Finding the biaxial strain in the (0001) plane at which Nb5P6 (P6_3/mcm) reaches a target mean nearest-neighbour distance

At which biaxial strain in the (0001) plane does the mean nearest-neighbour distance of Nb5P6 (P6_3/mcm) come to 2.5197 Å, within 0.0010 Å? This is determined with PET-MAD-S 1.6 in UPET 0.3.1. Calculations are available only at -1.5, -0.75, 0, +0.75 and +1.5 %.

A first run at 0 % gives 2.5135 Å.

+0.75 % is chosen next because the value is too low and stretching a crystal usually moves its atoms apart. It gives 2.5195 Å. This is within tolerance of the target, and the search ends.